For Bi2I3Br3 (single layer), at which strain along the line at right angles to a shortest lattice vector under uniaxial stress does the band gap come to 2.64 eV within 0.01 eV? This is settled by PW91 calculations in GPAW. These runs used structures relaxed previously with PBE. Worth bearing in mind that runs are limited to 0, +1.2, +2.4 and +4.8 %.

At 0 % the calculation returns 2.67 eV. Value too high on the first run, at the limit of the range. With only one side left to try, +1.2 % is the obvious next step. It returns 2.66 eV. That step helped but fell short, and the next run goes on to +2.4 %. Result: 2.64 eV. That is near enough to 2.64 eV. Search finished after three runs.